We seek the uniaxial strain along z at which the energy above the undeformed crystal of BN (wurtzite) reaches 19 meV/atom within 1 meV/atom, using calculations with LDA in the unnamed code. Computations were restricted to -3, -2.4, -1.8 and -0.6 %.

We start at -2.4 %, which gives 12 meV/atom.

The current value is too low, and the energy rises as the crystal is deformed further. Accordingly, -3 % is tried next and yields 19 meV/atom. The target of 19 meV/atom is thus met within tolerance, after two runs.